What biaxial strain in the (111) plane gives ZnO (zinc blende) the wanted volume per atom

For ZnO (zinc blende) I look for the biaxial strain in the (111) plane that brings the volume per atom to 12.163 Å³, give or take 0.030 Å³, using r2SCAN in GPAW 26.7.0. The settings available to me are -1.5, 0, +1.5 and +3 %, and no others.

The first setting I try is -1.5 %. Result: 11.556 Å³. The value so far is too low. Since stretching a crystal usually gives it more volume, I moved to 0 %, which gives 11.754 Å³. The linear estimate from the last two runs is about +3.1 %. Nearest setting available: +3 %. Result: 12.155 Å³. That is inside the tolerance, and I need no further runs.